Screening crystals that contain indium for a wanted band gap

Question: which of 9 crystals that contain indium has a band gap of 1.18 eV, within 0.07 eV? The band gap is calculated for one candidate at a time, with LDA in ABINIT. Geometries come from an earlier relaxation with PBE. Already available for all candidates is the mean atomic mass:

<table>
<tr><th>candidate</th><th>mean atomic mass (u)</th></tr>
<tr><td>Sc2AlInN4 (Cm)</td><td>36</td></tr>
<tr><td>NaIn (C2/m)</td><td>69</td></tr>
<tr><td>InBi2N3 (P-3m1)</td><td>96</td></tr>
<tr><td>Rb2ScInF6 (Fm-3m)</td><td>44</td></tr>
<tr><td>YScInN3 (I4mm)</td><td>48</td></tr>
<tr><td>AlGaInP3 (Imm2)</td><td>51</td></tr>
<tr><td>ScIn3O6 (R-3)</td><td>49</td></tr>
<tr><td>Al5InAs3P3 (Cm)</td><td>47</td></tr>
<tr><td>Sc3InN4 (Cmmm)</td><td>38</td></tr>
</table>

Guide for the choice: in earlier results for crystals that contain indium, a higher mean atomic mass mostly comes with a smaller band gap.

Run 1 is Sc3InN4. Result: 0.70 eV.

The result lies below the target. The next candidate therefore has a lower mean atomic mass: Sc2AlInN4, at 36 u, which gives 1.23 eV.

That matches. Search done after two runs.